# Crystals that contain antimony screened for a target density of states near the Fermi level

Which of 13 crystals that contain antimony has a density of states near the Fermi level of 0.09 states/eV per atom, within 0.02 states/eV per atom? To answer this, the density of states near the Fermi level is calculated with MS2 in VASP for one candidate after another. The following table gives the volume per atom of the candidates, based on earlier calculations.

| candidate | volume per atom (Å³) |
|---|---|
| Ga4Sb2PN (R3m) | 21.70 |
| GaBSbN (Pmn2_1) | 14.62 |
| BiSb (zinc blende) | 43.14 |
| Li2PbBiSb (P4mm) | 27.62 |
| GaAlSb2 (C222) | 22.69 |
| GaBSbAs (P3m1) | 19.34 |
| InSb (rock salt) | 27.27 |
| GaInSb2 (C222) | 24.59 |
| SrPd2Sb2 (I4/mmm) | 23.27 |
| BiSb (NiAs type) | 31.35 |
| AlSb2As3 (I-4m2) | 27.71 |
| GaInSbN (Pmm2) | 20.56 |
| AlSbP2 (R3m) | 26.41 |

Earlier results for crystals that contain antimony show that those with a larger volume per atom mostly have a higher density of states near the Fermi level. This guides the choice of candidates. We start with InSb, which gives 0.61 states/eV per atom. That is too high. A candidate with a smaller volume per atom is needed, so GaBSbN (14.62 Å³) comes next and gives 0.08 states/eV per atom. This crystal meets the requirement, and the search ends here.